This search sought the share of Ge replaced by C giving Si4Ge3Sn (Pm) a formation energy of 0.26 eV/atom, within 0.02 eV/atom. All runs used PBEsol with VASP. Runs were possible only at 0, 33.3, 66.7 and 100 %.

Run 1 was made at 0 % and gave 0.07 eV/atom. The search opened at an extreme setting. The value there was under the target, so the next run moved inward to 66.7 %, which yielded 0.34 eV/atom.

From a straight line through the last two points, the target lay at about 47 %. A run at the nearest available setting, 33.3 %, returned 0.25 eV/atom. As this lay within the tolerance, the search stopped here, having used three runs.